## Tuning the band gap of CaC2 (I4/mmm) through the pressure

Our aim is a band gap of 0.56 eV for CaC2 (I4/mmm), within 0.04 eV, by choosing the pressure. We find the right setting through PBE calculations done with CP2K 2026.2. The settings open to us are limited to 0, 5, 10 and 15 GPa, so only these can be considered.

We begin at 10 GPa, which gives 0.80 eV. The result exceeds the target, and we do not yet know which way to go. So we try 15 GPa, where the value is 0.56 eV. Since this falls within the tolerance, the search ends after two runs.